You want to know what share of Cd replaced by Hg brings the lattice parameter c of CdSe (wurtzite) to 7.1215 Å, give or take 0.0090 Å. I find out with r2SCAN in VASP 6.6.1. I can run the calculations at 0, 16.7, 66.7 and 83.3 % and at no other settings.

At 16.7 %, the first run comes out at 7.0993 Å. Too low so far, and one point does not show which way to move. A second run at 66.7 % gives 7.1454 Å. Although 7.1215 Å falls between the results for the neighbouring settings 16.7 % and 66.7 %, neither of them comes within the tolerance, so the search ends without a match. Of the two, 16.7 % comes closest with 7.0993 Å, and interpolating linearly between them puts the target near 41 %.